Films that contain indium: screening by band gap

Search among 12 films that contain indium for a band gap of 1.55 eV, tolerance 0.08 eV. Each candidate run separately with PBE+D3(BJ) in CP2K. Earlier calculations give the mean nearest-neighbour distance of each candidate. They are listed below.

```
candidate             crystal structure                     film  mean nearest-neighbour distance (Å)
GaIn2Sb2P(010)                     Imm2                   13.3 Å                               2.5906
InP(110)                    zinc blende                    8.4 Å                               2.5467
AlGaInSb3(11-20)                   P3m1                    4.4 Å                               2.6762
In2Si2O7(110)                      C2/m                   15.4 Å                               1.7313
InAs(110)                   zinc blende                   10.8 Å                               2.6496
InN(11-20)                     wurtzite                    5.4 Å                               2.1231
AlGa2In3As3P3(10-10)               P31m                   18.5 Å                               2.4593
In2O3(0001)                        R-3c                    7.4 Å                               2.0940
AlInO3(100)                        C2/m                   12.8 Å                               1.8545
In5SbAs2P2(100)                    Imm2                    8.7 Å                               2.6130
Al3InCu(001)                          –  12 Å, In at the surface                               2.6599
La2Al3In3(0001)                       –   9 Å, In at the surface                               2.9639
```

Earlier results on films that contain indium: as the mean nearest-neighbour distance rises, the band gap mostly falls. A larger mean nearest-neighbour distance usually means a smaller band gap. This guides which candidate to try.

1. Began with AlGa2In3As3P3(10-10), which gives 0.73 eV.
2. Too low a result points to a smaller mean nearest-neighbour distance, and InN(11-20), at 2.1231 Å, is calculated next, yielding 0.38 eV.
3. InN(11-20) breaks the trend. Cannot rely on mean nearest-neighbour distance alone. Search goes on. Under target, so smaller mean nearest-neighbour distance next. Candidate In2Si2O7(110), mean nearest-neighbour distance 1.7313 Å. Result: 2.12 eV.
4. Linear estimate for mean nearest-neighbour distance: 1.8596 Å. AlInO3(100) is closest among those left, with 1.8545 Å. Value 2.38 eV.
5. Result for AlInO3(100) went the wrong way. Mean nearest-neighbour distance alone does not decide it. Continuing. Over target, so larger mean nearest-neighbour distance next. Candidate In2O3(0001), mean nearest-neighbour distance 2.0940 Å. Result: 1.50 eV.

That matches the target of 1.55 eV. This is the crystal we looked for.